The question was which of these 10 crystals of three elements reaches a minimum direct gap of 0.863 eV, give or take 0.050 eV. I worked through them one by one with LDA in FLEUR MaX-R8.1. The crystal structures I started from were relaxed with r2SCAN+rVV10. The mean atomic mass is already known for every candidate, and I list it below.

| candidate | structure | mean atomic mass (u) |
|---|---|---|
| PbSb2Te4 | R-3m | 137.30 |
| Sn4Se3S | Pm | 92.98 |
| HfPtS4 | P-3m1 | 83.64 |
| ZnSn3O4 | P4mm | 60.69 |
| Ge2As2Te5 | P-3m1 | 103.68 |
| CdSnO2 | P4/nmm | 65.78 |
| GeBi2Te4 | R-3m | 143.00 |
| Ge2Sb2S5 | P-3m1 | 61.01 |
| Ge3PbSe4 | Pm | 92.62 |
| InB2N3 | Fmm2 | 29.74 |

I chose with one rule in mind: for crystals of three elements, earlier results show the mean atomic mass and the minimum direct gap mostly move in opposite directions, so a higher mean atomic mass points to a smaller minimum direct gap.

I started with PbSb2Te4, whose minimum direct gap came out at 0.252 eV. Too low. Next I took Sn4Se3S, whose mean atomic mass is lower (92.98 u), and got 0.874 eV. So this is the crystal I was looking for, and I stopped after two runs.